**Search over strain along [1-100] under uniaxial stress for a target mean nearest-neighbour distance in Ga2InAs2P (P3m1)**

Goal: find the strain along [1-100] under uniaxial stress at which Ga2InAs2P (P3m1) has a mean nearest-neighbour distance of 2.4507 Å within 0.0005 Å, using CHGNet 0.3.0 calculations in the chgnet package. Runs are possible only at -3.6, -2.4, -1.2 and 0 %.

A first calculation at 0 % returns 2.4559 Å. So far the result is too high. Because stretching a crystal usually moves its atoms apart, the search turns to -2.4 %. The run there gives 2.4494 Å. With the target between the values at -2.4 % and 0 %, the next run at -1.2 % gives 2.4517 Å. No setting meets the tolerance. The neighbouring settings -2.4 % and -1.2 % bracket the target of 2.4507 Å, but neither result lies close enough. Closest is -1.2 %, at 2.4517 Å. A straight line between the two results reaches the target at about -1.7 %.